Among 14 films that contain indium, a surface energy of 0.32 J/m² (tolerance 0.02 J/m²) is sought. Each candidate is calculated in turn with SevenNet-l3i5 using SevenNet.

Previously calculated mean nearest-neighbour distance for each candidate:

```
candidate          crystal structure    film  mean nearest-neighbour distance (Å)
InGaZnO4(11-20)                  R3m   6.6 Å                               1.9598
Ba3In2O6(101)                 I4/mmm   4.1 Å                               2.2643
GaInSbAs(11-20)                 P3m1   8.7 Å                               2.5628
Ga2In3AsP4(11-20)                R3m   8.2 Å                               2.4492
Ga2In3As5(100)                  Imm2   6.3 Å                               2.5488
Sc6In2O(111)                   Fm-3m  10.3 Å                               2.4226
In2PN(11-20)                     R3m   7.6 Å                               2.2205
GaIn4As5(11-20)                  R3m   6.4 Å                               2.6117
Ga2InSb2As(11-20)               P3m1   4.4 Å                               2.5797
In2Ni(101)                    I4/mcm   6.3 Å                               2.6142
AlGa2In2P5(11-20)                R3m   4.0 Å                               2.3607
In3SbAsP(11-20)                 P3m1   4.4 Å                               2.6439
Zr2InNi2(100)                 P4/mbm   3.6 Å                               2.6072
In5BiSb4(11-20)                  R3m   7.0 Å                               2.8704
```

In earlier results for films that contain indium, the surface energy is mostly lower when the mean nearest-neighbour distance is larger. This is used to choose the next candidate.

For InGaZnO4(11-20), the first candidate, the surface energy comes out as 0.93 J/m².

Since the value is above the target, a candidate with a larger mean nearest-neighbour distance follows: AlGa2In2P5(11-20), at 2.3607 Å. Result: 0.53 J/m².

A straight line through the last two results puts the target at a mean nearest-neighbour distance of about 2.5712 Å. Of the remaining candidates, GaInSbAs(11-20) comes nearest, with 2.5628 Å. It gives 0.40 J/m².

A linear estimate from the last two results gives a mean nearest-neighbour distance of about 2.6872 Å. The closest remaining candidate is In3SbAsP(11-20) (2.6439 Å), which yields 0.33 J/m².

This is the crystal sought, and the search ends.